We want the density of Si3GeC2 (P3m1) to be 4.25 g/cm³, give or take 0.03 g/cm³. The setting we change is the pressure. Each run is a MACE-MPA-0 calculation in MACE. The calculations can be done at 0, 5, 10, 15 and 20 GPa. No other settings are available.

At 0 GPa, the first run gives 3.74 g/cm³. With the value too low, we look to what we know: pressure raises the density. This points to 5 GPa, which gives 3.90 g/cm³. The linear estimate from the last two runs is about 15.9 GPa. The nearest setting is 15 GPa. There we get 4.14 g/cm³. A straight line through the last two points meets the target at roughly 19.6 GPa. So we try 20 GPa next. The result is 4.24 g/cm³. Good, that is within the tolerance. No more runs are needed.